Results of the elastic constant C44 search over crystals that contain mercury

Here is the search for an elastic constant C44 of 25.77 GPa, within 0.50 GPa, among 11 crystals that contain mercury. Each candidate was calculated in turn with CHGNet 0.3.0 in the chgnet package. For each candidate, the mean nearest-neighbour distance is known from previous calculations:

| candidate | structure | mean nearest-neighbour distance (Å) |
|---|---|---|
| CdCo4HgO8 | F-43m | 1.99 |
| HgCdSe2 | P-4m2 | 2.69 |
| MgCd2HgO4 | R3m | 2.15 |
| Ag3Hg | Cu3Au type | 3.00 |
| HgS | zinc blende | 2.60 |
| HgO | rock salt | 2.47 |
| YHg | CsCl type | 3.23 |
| Hg2SeS | P-4m2 | 2.63 |
| MgHgSe2 | P-4m2 | 2.64 |
| HgSe | zinc blende | 2.72 |
| HgS | rock salt | 2.79 |

To choose, I relied on what earlier results show for crystals that contain mercury: where the mean nearest-neighbour distance is larger, the elastic constant C44 is mostly lower.

The first candidate was MgHgSe2, and its elastic constant C44 came out as 6.30 GPa.

With the result too low, CdCo4HgO8 came next because of its smaller mean nearest-neighbour distance (1.99 Å). It gave 25.87 GPa.

Since this is within the tolerance, this crystal is the answer, found after two runs.